# Finding a target effective hole mass within crystals of space group C2/m

Using r2SCAN in the unnamed code, we calculate the effective hole mass of 12 crystals of space group C2/m one by one until a value of 0.406 mₑ, within 0.030 mₑ, is found.

The table below lists the band gap of the candidates, as obtained in earlier calculations.

```
candidate,band gap (eV)
Ca5SeS4,2.662
Zn2Sn5O7,0.678
BeSn2Pb3Te6,0.317
Mg2TiGeO6,2.684
Li3Ag5O4,1.109
Ca3Zr2HfN6,0.837
Ca2TaN3,1.242
Ti3Pb2O8,2.001
KTl2Bi3S6,1.129
HfTi3O8,2.336
Y2Sc3AlN6,0.598
Cs3La2LuS6,2.709
```

Earlier results for crystals of space group C2/m show a tendency for the effective hole mass to be larger when the band gap is larger. This is used to guide the selection. The search begins with Cs3La2LuS6. Its effective hole mass is 0.760 mₑ. This is too high, so a crystal with a smaller band gap comes next: HfTi3O8, whose band gap is 2.336 eV. It gives 2.477 mₑ. The calculation for HfTi3O8 does not follow the rule of thumb, since the result moves away from the target. Other factors besides the band gap matter, so we continue. Since the result is too high, the next candidate should have a smaller band gap. We choose BeSn2Pb3Te6, with 0.317 eV, and obtain 0.227 mₑ. A linear estimate from the last two results places the target near a band gap of 0.478 eV. The closest remaining candidate is Y2Sc3AlN6 (0.598 eV), which yields 0.406 mₑ. This crystal matches the target of 0.406 mₑ within the tolerance and is the one that was looked for.